## Matching a target density of states near the Fermi level within a set of crystals that contain tin

Which of 11 crystals that contain tin has a density of states near the Fermi level of 0.31 states/eV per atom, within 0.02 states/eV per atom? To find out, we calculate the density of states near the Fermi level for one candidate after another with SG4 in VASP 6.6.1.

From previous calculations we already know the volume per atom of each candidate. These values are listed here.

| candidate | volume per atom (Å³) |
|---|---|
| NiSn (NiAs type) | 16.738 |
| CoCuAgSn (Pmmm) | 14.495 |
| InAu2SnSb (P3m1) | 23.615 |
| PdSn (NiAs type) | 19.694 |
| RhSn (NiAs type) | 18.723 |
| AuSn (NiAs type) | 22.393 |
| Cu2SnTe3 (Imm2) | 27.848 |
| CuAgPdSn (Pmmm) | 15.838 |
| CuAgAuSn (Pmmm) | 16.849 |
| In2Ni3Sn (P6/mmm) | 16.746 |
| Cu2SnS3 (Imm2) | 19.463 |

Since earlier results for crystals that contain tin show that those with a larger volume per atom mostly have a lower density of states near the Fermi level, we let the volume per atom guide which candidate comes next.

1. Starting with CoCuAgSn, the density of states near the Fermi level is 0.64 states/eV per atom.
2. That is too high, so a crystal with a larger volume per atom is next: AuSn, whose volume per atom is 22.393 Å³. It gives 0.32 states/eV per atom.

This crystal meets the tolerance, and the search closes after two runs.